At which biaxial strain in the (0001) plane does the volume per atom of SiO2 (P3_121) equal 12.57 Å³, within 0.04 Å³? LDA calculations in VASP 6.6.1 are used to answer this. Runs are available at 0, +1.2, +2.4 and +3.6 % and at no intermediate or further settings.

The first calculation is done at +2.4 % and gives 12.86 Å³. So far the result is too high. From physics, stretching a crystal usually gives it more volume. Accordingly, 0 % was run next, and it gave 12.32 Å³.

A straight line through the last two runs reaches the target at about +1.1 %. The nearest available setting is +1.2 %, which gives 12.59 Å³. This meets the target within the tolerance. The search stops here, with three runs made in total.